### The volume per atom of Hf (hcp) as a function of biaxial strain in the plane normal to [001]

At which biaxial strain in the plane normal to [001] does the volume per atom of Hf (hcp) reach 21.90 Å³, within 0.04 Å³? We answered this with calculations using r2SCAN in the unnamed plane-wave code. Calculations are available only at -3, -2.5, -2, -1.5, -1, -0.5 and 0 %, so the answer is limited to these settings.

Starting at 0 %, we obtain 22.36 Å³. It is known that stretching a crystal usually gives it more volume. As the value so far is too high, the search turned to -1 %, where the result was 22.06 Å³.

A straight line through the last two runs reaches the target at about -1.53 %. The nearest available setting is -1.5 %, which gives 21.91 Å³. The target, 21.90 Å³, is thus reached within the tolerance after three runs, and the search ends.